Among 8 crystals of three elements, we seek one with an effective electron mass of 0.338 mₑ (within 0.010 mₑ). Candidates are calculated singly, with WC in PySCF 2.15.1, until one meets this. All structures had first been relaxed with PBE, and the calculations were then done on them. For each candidate, the band gap is already known from previous calculations. These values are collected below.

```json
[
  {"candidate": "CsKBr2", "structure": "R-3m", "band gap (eV)": 4.086},
  {"candidate": "SiSnC2", "structure": "P6_3mc", "band gap (eV)": 1.111},
  {"candidate": "CsSnBr3", "structure": "cubic perovskite", "band gap (eV)": 0.568},
  {"candidate": "SnSiO4", "structure": "F-43m", "band gap (eV)": 2.675},
  {"candidate": "PbZrO3", "structure": "cubic perovskite", "band gap (eV)": 2.172},
  {"candidate": "CsSbSe2", "structure": "P2/c", "band gap (eV)": 1.301},
  {"candidate": "BaCd2P2", "structure": "P-3m1", "band gap (eV)": 0.518},
  {"candidate": "SnPbO3", "structure": "cubic perovskite", "band gap (eV)": 0.755}
]
```

Among crystals of three elements, a larger band gap has mostly gone together with a larger effective electron mass in earlier results, and this is used to choose among the candidates.

1. The search begins with CsSbSe2, for which the calculation gives 0.569 mₑ.
2. That is too high, so the next candidate is a crystal with a smaller band gap: BaCd2P2, whose band gap is 0.518 eV. It gives 0.062 mₑ.
3. The last two results, taken on a straight line, point to a band gap of about 0.944 eV. We therefore take SiSnC2, whose band gap of 1.111 eV is nearest, and obtain 0.302 mₑ.

At this point the search stops. To fit, a crystal would need a band gap somewhere between 1.111 eV and 1.301 eV, as the rule behind the search and the values obtained so far suggest. None of the untried candidates has a band gap in that interval. The nearest value was 0.302 mₑ, for SiSnC2.